## The Young's modulus of crystals that contain sulfur and the search for a wanted value

Which of 12 crystals that contain sulfur has a Young's modulus of 89.3 GPa, within 2.0 GPa? To answer this, MACE-MPA-0+D3(BJ) calculations are run in MACE on one candidate after another. Earlier calculations give the formation energy for each candidate, as shown in the following table.

<table>
<tr><th>candidate</th><th>formation energy (eV/atom)</th></tr>
<tr><td>MgAg2GeS4 (Ama2)</td><td>-0.5859</td></tr>
<tr><td>HfSn3S8 (C2/m)</td><td>-0.8204</td></tr>
<tr><td>AlIn7Te2Se3S3 (P3m1)</td><td>-0.4756</td></tr>
<tr><td>BaTiSO2 (P4/mmm)</td><td>-2.5970</td></tr>
<tr><td>W4MoS10 (Cm)</td><td>-0.9655</td></tr>
<tr><td>Bi2Sb2Te3S3 (Cm)</td><td>-0.2560</td></tr>
<tr><td>GeSeS (P3m1)</td><td>-0.2567</td></tr>
<tr><td>Ga4Te3S (Cm)</td><td>-0.4059</td></tr>
<tr><td>Ga3In9TeSe9S2 (P31m)</td><td>-0.5052</td></tr>
<tr><td>ScBiTe2S (R3m)</td><td>-0.8960</td></tr>
<tr><td>Y4Cu4Se3SO4 (I4mm)</td><td>-2.0727</td></tr>
<tr><td>Ga2GeS (I-42d)</td><td>-0.3139</td></tr>
</table>

The choice was guided by a trend seen in earlier results for crystals that contain sulfur, namely that a higher formation energy mostly comes with a lower Young's modulus. The first calculation is made for BaTiSO2 and gives 170.8 GPa. With the result too high, ScBiTe2S is chosen next for its higher formation energy of -0.8960 eV/atom. It gives 49.2 GPa. Since the result lies below the target, the next candidate should have a lower formation energy. This is Y4Cu4Se3SO4, with -2.0727 eV/atom, and its calculation gives 89.2 GPa. The result agrees with the target of 89.3 GPa within the tolerance, and the search among the crystals ends here.